We asked at which biaxial strain in the (100) plane the density of ZrTi3O8 (P2/m) reaches 4.503 g/cm³, to within 0.010 g/cm³, and answered this with PBE calculations in VASP 6.6.1. Only the settings -3, -1.5, 0, +1.5 and +3 % are accessible in these calculations.

At 0 %, the first calculation yields 4.456 g/cm³. Our value is too low. We know that stretching a crystal usually lowers its density, so the next setting to try is −3 %, and it yields 4.569 g/cm³.

Fitting a straight line to the last two points gives an estimate of about −1.2 %. The next run is at the nearest available setting, −1.5 %, and gives 4.509 g/cm³. With this, the target of 4.503 g/cm³ is met within the tolerance, and the search is finished after three runs.

All of the runs described in this section are summarized below, in the sequence in which they were performed.

| strain (%) | density (g/cm³) |
|---|---|
| 0 | 4.456 |
| −3 | 4.569 |
| −1.5 | 4.509 |